## Finding the biaxial strain in the (001) plane at which ZrTiPb2O6 (I4mm) reaches a set mean nearest-neighbour distance

At which biaxial strain in the (001) plane does the mean nearest-neighbour distance of ZrTiPb2O6 (I4mm) come to 2.0269 Å? The tolerance is 0.0010 Å. Runs are done with PET-MAD-S 1.6 in UPET 0.3.1. The choice is limited to -2.4, -1.6, -0.8 and 0 %. Runs at other settings are not possible.

First setting 0 %. The value comes out as 2.0448 Å.

The result is too high. From physics, stretching a crystal usually moves its atoms apart. That points to -1.6 % as the next setting. -1.6 % gives 2.0272 Å.

This is close enough. The search is complete after two runs.